This section seeks the share of Au replaced by Co that brings the mean nearest-neighbour distance of ThAu2 (P6/mmm) to 2.8078 Å within 0.0200 Å, using a series of PBEsol calculations in the unnamed plane-wave code. The set of settings at which calculations were possible is limited to 0, 25, 50 and 100 %.

The search begins at 50 %, where the value obtained is 2.7047 Å. The result falls short of the target, but one run alone does not show which way to move. A second run at 100 % gives 2.5062 Å.

A straight line through the preceding two runs meets the target at approximately 24 %. Since 25 % is the nearest setting available, the calculation is made there, giving 2.8187 Å. This value meets the target of 2.8078 Å within the tolerance, so no further runs are required.